**Computational search for a given effective electron mass in crystals with the half-Heusler structure that contain platinum**

The effective electron mass of 9 crystals with the half-Heusler structure that contain platinum is computed candidate by candidate at the r2SCAN level in VASP until a value of 0.737 mₑ within 0.040 mₑ is obtained.

For each candidate, the band gap obtained in earlier calculations is summarised in the table below.

<table>
<tr><th>candidate</th><th>band gap (eV)</th></tr>
<tr><td>HfPtSn</td><td>1.061</td></tr>
<tr><td>LaPtSb</td><td>0.311</td></tr>
<tr><td>NbGaPt</td><td>0.725</td></tr>
<tr><td>HfPtGe</td><td>1.308</td></tr>
<tr><td>TaGaPt</td><td>1.258</td></tr>
<tr><td>HfPtSi</td><td>1.469</td></tr>
<tr><td>TaTlPt</td><td>1.132</td></tr>
<tr><td>NbTlPt</td><td>0.880</td></tr>
<tr><td>ZrPtGe</td><td>1.361</td></tr>
</table>

Earlier results for crystals with the half-Heusler structure that contain platinum show that a larger band gap mostly goes with a larger effective electron mass, and this trend is used to guide the choice of candidates.

For ZrPtGe, chosen as the starting candidate, the effective electron mass is found to be 1.105 mₑ. The value exceeds the target, so a candidate with a smaller band gap is chosen. For TaTlPt (1.132 eV), 0.761 mₑ is obtained. This result is within the tolerance, so this crystal was identified as the one sought.